This section searches 12 crystals that contain barium for one with a formation energy of -2.4119 eV/atom to within 0.0700 eV/atom, calculating the formation energy of each candidate in turn with SevenNet-0 in SevenNet. Known mean atomic mass of the candidates:

| candidate | structure | mean atomic mass (u) |
|---|---|---|
| BaCa2Ti3O9 | Cmmm | 34 |
| Ba3CaTi4O12 | Im-3m | 42 |
| Ba2ZrTiO6 | Fm-3m | 51 |
| BaHfSnPbO6 | P4mm | 74 |
| Ba3ZrTiSnO9 | Amm2 | 54 |
| BaSrPb2O6 | Imm2 | 74 |
| BaSr2Ti3O9 | P-3m1 | 40 |
| Ba3Ta2O8 | R-3m | 69 |
| Ba4Sb3 | I-43d | 131 |
| Ba2NbSnO6 | Fm-3m | 58 |
| BaNaTa2O6 | P4/mmm | 62 |
| Ba3InO | Pm-3m | 109 |

The selection uses a trend seen in earlier results for crystals that contain barium: a higher mean atomic mass mostly comes with a higher formation energy.

First, Ba2NbSnO6 is calculated, giving -2.5028 eV/atom.

Too low. Moving to a higher mean atomic mass, BaNaTa2O6 (62 u) is calculated next and gives -2.8009 eV/atom.

With BaNaTa2O6 the result moved away from the target. The dependence on mean atomic mass is only approximate, and further candidates are tried. Since the result falls short of the target, the search turns to BaHfSnPbO6, whose mean atomic mass is higher, at 74 u. Its result is -2.4152 eV/atom.

This is within the tolerance of the target, so this crystal is the one sought.